Target: a density of 8.728 g/cm³ for CoNi3SiGe (P3m1), with a tolerance of 0.020 g/cm³. We vary the pressure and calculate each case with PBEsol in VASP 6.6.1. The available runs are at 0, 3, 6 and 9 GPa only.

Starting from 0 GPa, we obtain 8.505 g/cm³.

The value so far is too low. Since pressure raises the density, the next setting to try is 6 GPa, and it gives 8.727 g/cm³. That is within the tolerance, so the search stops here.